A screen of crystals of two elements for a target effective hole mass

The question is which of 11 crystals of two elements has an effective hole mass of 0.77 mₑ, within 0.04 mₑ. The effective hole mass is calculated for one candidate at a time with r2SCAN+rVV10 in VASP. The following table shows the band gap for each candidate. The values come from earlier calculations.

```
candidate	structure	band gap (eV)
SnO	Pmn2_1	1.632
PbS	Cmcm	1.338
MnSe	rock salt	1.427
CdTe	zinc blende	1.164
Si5Sn	P2_1/m	0.338
Si11Ge3	Imm2	0.628
KH	rock salt	3.828
CS2	Pa-3	3.378
MoS2	R3m	1.023
HfSe2	CdI2 type	0.809
GeO2	Pbcn	2.644
```

For crystals of two elements, the band gap and the effective hole mass tend to rise together. A larger band gap usually means a larger effective hole mass. The search uses this pattern. First, KH is calculated. It gives 1.24 mₑ. The value is too high. The search moves to a smaller band gap. For GeO2, with 2.644 eV, the result is 0.92 mₑ. The target is lower. Hence SnO is tried, whose band gap is smaller at 1.632 eV. Its value is 0.74 mₑ. This crystal is the one that was looked for.